The task is to find which of 11 crystals that contain yttrium has an effective hole mass of 1.1 mₑ, give or take 0.1 mₑ. Each candidate is calculated in turn with PBE, using CP2K 2026.2. These calculations start from structures that had already been relaxed, using r2SCAN rather than the method applied here. Previous calculations have established the minimum direct gap of every candidate. These values are collected in the following table.

```
candidate          minimum direct gap (eV)
YNbO4 (P2_1/c)                       2.160
Y2Mg3Sb4 (P-43m)                     1.419
Y3Al4N7 (C2/m)                       1.769
Y2Mg3As4 (P-43m)                     1.750
La2YAl3O9 (P-3m1)                    3.435
LaYMgO4 (I4mm)                       2.859
Y3Ga4N7 (C2/m)                       1.765
YTaO4 (P-4m2)                        2.918
LuYTa2O8 (C2)                        4.222
YScAlN3 (Pm)                         0.593
YNbO4 (P-4m2)                        2.053
```

For crystals that contain yttrium, earlier results suggest a useful rule: where the minimum direct gap is larger, the effective hole mass is mostly larger too. This helps decide which candidate to try.

Starting with Y3Al4N7, we find an effective hole mass of 0.6 mₑ. The last result lies below the target, which calls for a larger minimum direct gap. The candidate YNbO4 (P2_1/c), at 2.160 eV, yields 4.2 mₑ. The last result lies above the target, which calls for a smaller minimum direct gap. The candidate YNbO4 (P-4m2), at 2.053 eV, yields 1.4 mₑ. That is where the search ends without a match. Judging by the results so far and the rule that guided the search, the crystal we are after should have a minimum direct gap between 1.769 eV and 2.053 eV, yet none of the candidates not yet tried falls in that range. The closest result, 1.4 mₑ, came from YNbO4 (P-4m2).